# How to find the strain along [001] under uniaxial stress that gives NbCrN2 (P4/mmm) a wanted volume per atom

We want to find the strain along [001] under uniaxial stress at which NbCrN2 (P4/mmm) has a volume per atom of 9.72 Å³, allowing 0.01 Å³ either way. Each run is a calculation with PBEsol in Quantum ESPRESSO 7.5. Runs are available at -0.8, 0, +0.8 and +1.6 % and at no other settings.

We start at 0 % and get 9.66 Å³. A value that is too low can be corrected with some basic physics: stretching a crystal usually gives it more volume. So we move to +0.8 %. This gives 9.72 Å³. At +0.8 % we get 9.72 Å³, which meets the target. The search needed two runs.